The aim here is a strain normal to the plane of -0.208 % for H4C9N2O (C2/m), to within 0.020 %, by adjusting the biaxial strain in the (010) plane. Each trial is a calculation with rVV10 in the unnamed code. Only the following settings can be computed: -2, -1, +1 and +2 %.

The first run, at -2 %, gives 0.566 %. It is known that a crystal that is stretched in a plane usually gets thinner across it. Because the result obtained so far is too high, the next run uses +1 %, and it yields -0.166 %. The last step went the right way but not far enough, so the next run is at +2 %, further on. It gives -0.269 %. Two adjacent settings, +1 % and +2 %, produce results on opposite sides of -0.208 %, but both are too far from it to count. The search therefore finds no suitable setting. The closest result belongs to +1 %, at -0.166 %, and linear interpolation between the two puts the target near +1.4 %.